At which biaxial strain in the (001) plane does RbKAu2 (Heusler) reach a density of 6.256 g/cm³, within 0.010 g/cm³? This is answered with MACE-MPA-0 calculations in MACE 0.3.16. Only the settings -2.4, -1.6, -0.8 and 0 % are available for calculation.

The search starts at 0 %, which gives 6.228 g/cm³. The last result was too low. The relevant physical fact is that stretching a crystal usually lowers its density. Accordingly, -0.8 % was chosen next. This run gave 6.296 g/cm³. No available setting meets the target of 6.256 g/cm³ within the tolerance. The target falls between the results for -0.8 % and 0 %, which are adjacent settings. Of these two, 0 % comes closest, with 6.228 g/cm³. Linear interpolation places the target at about -0.33 %.